# The effective hole mass of crystals that contain barium and the search for a match

Which of 9 crystals that contain barium comes to an effective hole mass of 1.698 mₑ, within 0.040 mₑ, is found by calculating the candidates one after another with PBE in the unnamed code. Earlier calculations already provide the minimum direct gap of each candidate, as listed below.

```
candidate            minimum direct gap (eV)
BaSnS3 (P6_3/mmc)                       0.57
KBa4P3O (I4/mcm)                        1.35
BaBe3O4 (P-62c)                         4.40
Ba2Cd2BiAsF2 (P4mm)                     0.48
BaClF (P4/nmm)                          5.44
BaZnSeO (Pm)                            0.98
K2BaSi4 (Ima2)                          1.31
BaSrO2 (R-3m)                           2.69
BaMgTi2O6 (R3m)                         2.71
```

Among crystals that contain barium, a larger minimum direct gap has mostly gone together with a larger effective hole mass in earlier results, and the search makes use of this.

For BaZnSeO, tried first, the effective hole mass is 0.633 mₑ.

The result is below the target. Turning to a crystal with a larger minimum direct gap, we pick BaBe3O4 (4.40 eV) and get 1.703 mₑ.

That result lies within the tolerance, which makes this crystal the one being sought. The search ends after two runs.